Finding the pressure that gives MgO (wurtzite) a target change in volume per atom

Here we search for the pressure that brings the change in volume per atom of MgO (wurtzite) to -7.52 % within 0.10 %, using SCAN in GPAW 26.7.0. Only 1.5, 3, 4.5 and 6 GPa can be chosen as settings for a run.

We start at 4.5 GPa and obtain -9.31 %. The result falls short of the target. To see which way to go, we make a second run at 1.5 GPa, giving -7.48 %. With this, we are within the tolerance of the target, and no further runs are needed.